Finding a crystal with a set density among crystals that contain oxygen

Goal: find, among 9 crystals that contain oxygen, a crystal whose density is 6.0 g/cm³ give or take 0.1 g/cm³. Method: PBE+D3(BJ), code: unnamed code, one crystal per run. Below is the mean atomic mass of each candidate, known before the search starts.

```json
[
  {"candidate": "Ag2O (Pn-3m)", "mean atomic mass (u)": 77},
  {"candidate": "LiNbO3 (R3c)", "mean atomic mass (u)": 30},
  {"candidate": "CoO (wurtzite)", "mean atomic mass (u)": 37},
  {"candidate": "SiO2 (Ibam)", "mean atomic mass (u)": 20},
  {"candidate": "SnO (Pmn2_1)", "mean atomic mass (u)": 67},
  {"candidate": "CrO2 (P-6m2)", "mean atomic mass (u)": 28},
  {"candidate": "MgPH6NO5 (Pmn2_1)", "mean atomic mass (u)": 11},
  {"candidate": "BaTiO3 (R3m)", "mean atomic mass (u)": 47},
  {"candidate": "SrO (P6_3/mmc)", "mean atomic mass (u)": 52}
]
```

Among crystals that contain oxygen, a higher mean atomic mass mostly goes with a higher density, according to earlier results. This tells us where to look first.

Our first calculation is for CoO: 5.6 g/cm³. Since we fell short, we look for a higher mean atomic mass. SrO, at 52 u, gives 4.3 g/cm³. This goes against our rule of thumb: SrO took us away from the target. So the mean atomic mass is only a rough guide, and the search goes on. To bring the value up we choose a higher mean atomic mass: Ag2O has 77 u and gives 7.2 g/cm³. Drawing a straight line through the last two points, we expect the target near a mean atomic mass of 67 u. So we take SnO (67 u) and get 6.0 g/cm³. This is within the tolerance, so the search ends with this crystal after four runs.